Adjusting biaxial strain in the (001) plane to set the mean nearest-neighbour distance of BN (zinc blende)

The aim is to find the biaxial strain in the (001) plane at which the mean nearest-neighbour distance of BN (zinc blende) equals 1.5319 Å to within 0.0020 Å. Calculations were performed with GFN1-xTB in tblite 0.8.0. The computed settings are restricted to -4.5, -3, -1.5 and 0 %.

The search starts at 0 %, with a result of 1.5640 Å. The result is too high. The side of the next step is fixed by the fact that stretching a crystal usually moves its atoms apart, and the run at -3 % gave 1.5419 Å. From a straight line through the previous two runs, the target is expected at about -4.4 %. The next run was therefore made at -4.5 % and gives 1.5313 Å. The deviation from the target of 1.5319 Å is within the tolerance, and the search ends after three runs.